Which of 12 crystals that contain arsenic has a mean nearest-neighbour distance of 2.724 Å, within 0.020 Å? We calculate the mean nearest-neighbour distance one candidate at a time with SevenNet-l3i5 in SevenNet. The mean atomic mass is already known for every candidate and is listed in the table below.

| candidate | structure | mean atomic mass (u) |
|---|---|---|
| GaIn3As2N2 | Pm | 74.0 |
| In3Sb2As | Cm | 110.5 |
| In2SbAs | P3m1 | 106.6 |
| SrLaPd4As4 | C2/m | 95.2 |
| Be2Si2AsP3 | Pm | 30.3 |
| Al3SbAs2 | Cm | 58.8 |
| NbMoAs2 | P-6m2 | 84.7 |
| Ca3AsP | Pmm2 | 45.2 |
| FeAs4 | C2/c | 71.1 |
| AlAsO4 | P3_121 | 27.7 |
| CoAgAs4 | P2_1/c | 77.7 |
| AlInAs2 | R3m | 72.9 |

Earlier results for crystals that contain arsenic show that those with a higher mean atomic mass mostly have a larger mean nearest-neighbour distance, and this guided the choice of candidates.

The first candidate is FeAs4, whose mean nearest-neighbour distance comes out as 2.338 Å.

The value falls short of the target, so the next candidate has a higher mean atomic mass. This is In2SbAs, with 106.6 u, and it gives 2.728 Å.

Its value matches the target of 2.724 Å within the tolerance, so this crystal is the one the search was looking for.